Using VASP and PBEsol, a series of runs was performed on PbTiO3 (P4mm) to locate the strain along [001] under uniaxial stress at which its volume per atom equals 12.466 Å³ within 0.020 Å³. Calculations are available only at -4.5, -3, -1.5 and 0 %.

The value obtained at 0 %, the starting point, is 12.587 Å³.

So far the value is too high. It is known that stretching a crystal usually gives it more volume. The search therefore continues with -1.5 %, and the result is 12.477 Å³. The tolerance is satisfied with this run, which concludes the search after two runs.